Pressure required for a target minimum direct gap in MgSe (rock salt)

For MgSe (rock salt), the pressure is sought at which the minimum direct gap equals 2.88 eV to within 0.03 eV. The runs are done with PBE in Elk 10.4.9. Geometries were taken from a prior relaxation with PBEsol. The available settings are limited to 0, 1.5, 3, 4.5 and 6 GPa.

The first run, at 0 GPa, gives 2.61 eV.

Run one, at the end of the available range, fell short of the target. This left settings on a single side only. The next choice was 1.5 GPa, with a result of 2.76 eV.

A straight line through the last two runs reaches the target at about 2.7 GPa. The nearest available setting, 3 GPa, gives 2.90 eV.

This lies within the tolerance of the target, so the search ends.